We wish to know the share of Te replaced by Se at which the maximum zone-centre vibration frequency of CdTe (zinc blende) comes to 170.71 cm⁻¹, give or take 2.00 cm⁻¹. Calculations with r2SCAN, carried out in VASP 6.6.1, will settle the question. The calculations can be carried out only at the following settings: 0, 25, 50, 75 and 100 %.

The first run, at 75 %, gives 174.54 cm⁻¹. Since the result is too high and its trend is not yet known, a second calculation is carried out at 100 %, giving 180.52 cm⁻¹. A linear estimate from the last two runs puts the target at roughly 59 %. The nearest setting we can use is 50 %, and there the result is 169.78 cm⁻¹. This meets the target of 170.71 cm⁻¹ within the tolerance, and the search ends after three runs.